To find the crystal among 8 crystals with the fluorite structure whose elastic constant C11 is 288.4 GPa, within 5.0 GPa, the candidates were calculated one by one with VASP 6.6.1 at the PBEsol level.

The following table summarises the volume per atom of each candidate as known from earlier calculations.

| candidate | volume per atom (Å³) |
|---|---|
| NbH2 | 7.7 |
| CaH2 | 12.9 |
| BaH2 | 20.6 |
| CoGe2 | 14.5 |
| GaSn2 | 26.1 |
| NiCu2 | 13.1 |
| SrH2 | 16.2 |
| PbBr2 | 32.0 |

Previous results for crystals with the fluorite structure reveal a tendency for a larger volume per atom to accompany a lower elastic constant C11, and the candidates were chosen with this in mind.

I started with SrH2, and its elastic constant C11 comes out as 72.1 GPa.

Since the result is too low, I chose a crystal with a smaller volume per atom next, namely NbH2 (7.7 Å³), and it gives 290.1 GPa.

This value is sufficiently close to the target, so this crystal is the one the search was aiming for.